The aim was to find which of 12 crystals of space group P4mm that contain germanium had a shear modulus of 36 GPa, within 4 GPa. The shear modulus was calculated with MACE-MPA-0 in MACE, one candidate at a time.

The following table gives the mean nearest-neighbour distance of the candidates, as found in earlier calculations.

```json
[
  {"candidate": "AlCoRuGe", "mean nearest-neighbour distance (Å)": 2.524},
  {"candidate": "TaWSi2Ge2", "mean nearest-neighbour distance (Å)": 2.663},
  {"candidate": "FeNi3Ir3Ge", "mean nearest-neighbour distance (Å)": 2.560},
  {"candidate": "MoSiGe", "mean nearest-neighbour distance (Å)": 2.629},
  {"candidate": "VSiGe", "mean nearest-neighbour distance (Å)": 2.582},
  {"candidate": "Ti2V2SiGe", "mean nearest-neighbour distance (Å)": 2.559},
  {"candidate": "NiRuSiGe", "mean nearest-neighbour distance (Å)": 2.496},
  {"candidate": "VWSi2Ge2", "mean nearest-neighbour distance (Å)": 2.580},
  {"candidate": "NiPdGe2", "mean nearest-neighbour distance (Å)": 2.477},
  {"candidate": "WMoSi2Ge2", "mean nearest-neighbour distance (Å)": 2.618},
  {"candidate": "Zn3FeNi3Ge", "mean nearest-neighbour distance (Å)": 2.520},
  {"candidate": "Pt2SiGe", "mean nearest-neighbour distance (Å)": 2.477}
]
```

The choice of candidates followed earlier results for crystals of space group P4mm that contain germanium, in which a larger mean nearest-neighbour distance mostly came with a higher shear modulus.

Calculation began with WMoSi2Ge2, whose shear modulus came out at 149 GPa. This was too high, so a crystal with a smaller mean nearest-neighbour distance came next: NiPdGe2, with 2.477 Å. It gave 25 GPa. A linear estimate from the last two results placed the target near a mean nearest-neighbour distance of 2.490 Å. The closest remaining candidate was NiRuSiGe, at 2.496 Å, which gave 38 GPa. This was the crystal that had been looked for, and the search ended.